**Searching among crystals of space group Imm2 that contain selenium for a chosen mean nearest-neighbour distance**

We want a crystal with a mean nearest-neighbour distance of 2.4473 Å, to within 0.0200 Å, from a list of 14 crystals of space group Imm2 that contain selenium. The calculations, with PBEsol in VASP, go one candidate at a time. To guide the choice, the table below gives the mean atomic mass of each candidate, which is known in advance.

| candidate | mean atomic mass (u) |
|---|---|
| Hg3Se2S | 132.0 |
| Zn3Se2S | 64.4 |
| Zn5SeS4 | 53.4 |
| Mg5TeSe2S2 | 47.1 |
| GeBi2Te3Se | 136.1 |
| Be4CdSe4S | 49.6 |
| BeCd2SeS2 | 62.8 |
| Si2GeSnSe8 | 73.3 |
| Zn2HgSe2S | 86.9 |
| MgZn2Te2Se | 81.5 |
| Zn2PbTe2Se | 112.0 |
| Ge2SnTeSe2 | 91.6 |
| Cd3Se2S | 87.9 |
| BiSb3Te4Se2 | 124.3 |

Among crystals of space group Imm2 that contain selenium, a higher mean atomic mass has mostly gone together with a larger mean nearest-neighbour distance in earlier results, and the search makes use of this.

We start with BeCd2SeS2. Its mean nearest-neighbour distance is 2.2630 Å. Too low, so we move to a higher mean atomic mass. The choice is Cd3Se2S, whose mean atomic mass is 87.9 u, and its result is 2.5640 Å. A straight line through the last two results puts the target at a mean atomic mass of about 78.2 u. Of the candidates left, MgZn2Te2Se comes nearest (81.5 u), and it gives 2.5742 Å. With MgZn2Te2Se, the value went the wrong way despite the rule of thumb. Clearly the mean atomic mass is not the only factor, and the search continues. To bring the value down toward the target, we take Zn3Se2S, with a lower mean atomic mass of 64.4 u. Its result is 2.3620 Å. A linear estimate from the two latest results suggests a mean atomic mass of roughly 71.3 u. Among those not yet tried, Si2GeSnSe8 is nearest, with 73.3 u. Its result is 2.4458 Å. With this, the target of 2.4473 Å is met within the tolerance, and the search among the crystals is over.